The question is this. At which share of Al replaced by In does the lattice parameter c of YAl3N4 (Cmmm) reach 3.3060 Å, within 0.0200 Å? We answer it with calculations using PBE in the unnamed plane-wave code. Runs can only be made at 0, 33.3, 66.7 and 100 %.

The first run, at 100 %, gives 3.4011 Å. The first setting tried was the outermost one available. The value it produced was too high. Only one direction is left open. The next run uses 33.3 % and returns 3.2339 Å. A straight line through the last two runs reaches the target at about 62 %. The nearest available setting is 66.7 %, which gives 3.3002 Å. That value is near enough to the target, so we stop after three runs.